Locating the biaxial strain in the (001) plane at which Hf2CoNi3Si4 (C222) attains a required density

The aim here is to find the biaxial strain in the (001) plane for which Hf2CoNi3Si4 (C222) has a density of 8.54 g/cm³, to within 0.01 g/cm³. Calculations were carried out with VASP at the PBE level. Runs are available at -1.5, -0.75, 0, +0.75 and +1.5 % and at no other settings.

We began at +1.5 %, which yields 8.46 g/cm³. Given that stretching a crystal usually lowers its density, and that the value found so far is too low, the search continues at 0 %. The result there is 8.61 g/cm³. A straight line through the last two runs reaches the target at about +0.70 %. The nearest available setting is +0.75 %, which gives 8.53 g/cm³. This lies within the tolerance, and the search ends here.